The task is to find which of 10 crystals of space group I4mm has a basal-plane product of resistivity and mean free path of 9.118 ×10⁻¹⁶ Ω m², within 0.200 ×10⁻¹⁶ Ω m². We shall calculate the basal-plane product of resistivity and mean free path with PBE in VASP, taking one candidate after another. Earlier calculations give the Fermi velocity for every candidate, as shown here.

```
candidate  mean Fermi velocity (×10⁵ m/s)
TaWMo                                 8.0
WSiGe                                 4.8
CoNiCu                                3.1
CoCuRu                                2.9
SnAs                                 12.7
TaNbMo                                5.0
CoNiPt                                3.1
CoCuPt                                3.3
SnP                                  13.0
SnSb                                 11.8
```

A helpful pattern from earlier results on crystals of space group I4mm is that a higher Fermi velocity usually comes with a larger basal-plane product of resistivity and mean free path. We follow it when choosing. Our first calculation is for TaNbMo, and it gives 5.810 ×10⁻¹⁶ Ω m². Since the value is too low, we look for a higher Fermi velocity. TaWMo has 8.0 ×10⁵ m/s, and its result is 9.188 ×10⁻¹⁶ Ω m². This lies within the tolerance, so we have found our crystal after two runs.